Goal: a mean nearest-neighbour distance of 2.90 Å (tolerance 0.01 Å) for LuAu (CsCl type), by adjusting the thickness of a film with (110) faces. Method: PBE in VASP 6.6.1. The available settings are limited to 5, 10, 15 and 20 Å, and I have no runs at any other value.

At 15 Å, the first result was 3.00 Å. The value is above the target. To find the direction, I tried 10 Å, which gave 2.97 Å. That moved toward the target but fell short. Going further, to 5 Å, gave 2.90 Å. The result lies within the tolerance of the target, so no further runs are needed.